Among 11 crystals of four elements, one is to be found whose elastic constant C44 equals 41.4 GPa within a tolerance of 2.0 GPa. The candidates are calculated one after another, with MACE-MPA-0 in MACE.

Earlier calculations provide the volume per atom for every candidate, as given in the following table.

| candidate | volume per atom (Å³) |
|---|---|
| ScGaCu2O4 (P-3m1) | 12.419 |
| MgTiCo6C2 (P4/mmm) | 10.583 |
| LaSc2AlO6 (R3) | 12.244 |
| BaZn2AsP (P3m1) | 23.739 |
| Ti3V3Si2Ge (P-62m) | 14.629 |
| Al2Ga3SbAs4 (R3m) | 24.605 |
| CuAgPtIr (P3m1) | 15.049 |
| Ga2In3Sb4As (R3m) | 32.373 |
| Li2NiAuO4 (I-4m2) | 9.860 |
| LiTa2AgO6 (R3) | 11.914 |
| BaNi2AsP (I4mm) | 19.292 |

For crystals of four elements, earlier results indicate that the elastic constant C44 is mostly lower where the volume per atom is larger. This trend is used in choosing the next candidate.

A first calculation is made for Ti3V3Si2Ge, giving 107.3 GPa.

As the result is too high, Ga2In3Sb4As is taken next, its volume per atom of 32.373 Å³ being larger. The calculation gives 16.8 GPa.

Since the result falls short of the target, the next candidate should have a smaller volume per atom. Al2Ga3SbAs4 is chosen (24.605 Å³), and 26.1 GPa is obtained.

This is too low, so a crystal with a smaller volume per atom is taken next: BaNi2AsP, whose volume per atom is 19.292 Å³. It gives 34.9 GPa.

Drawing a straight line through the two most recent results places the target near a volume per atom of 15.368 Å³. The candidate closest to this is CuAgPtIr (15.049 Å³), which yields 40.6 GPa.

This crystal meets the target within the tolerance, and no further candidates are examined after five runs.